The volume per atom of Te (P3_121) as a function of the pressure

For Te (P3_121), we look for the pressure that brings the volume per atom to 29.88 Å³, allowing a tolerance of 0.10 Å³. Each run is a PBE+D3(BJ) calculation in the unnamed code. We are restricted here to a fixed set of settings, namely 0, 1.5, 3 and 4.5 GPa.

At 4.5 GPa, the first calculation yields 29.13 Å³. The result is too low. Physics helps with the next choice here: pressure lowers the volume per atom. Following this, we move to 3 GPa, which gives 29.92 Å³. Since this falls within the tolerance, the search ends after two runs.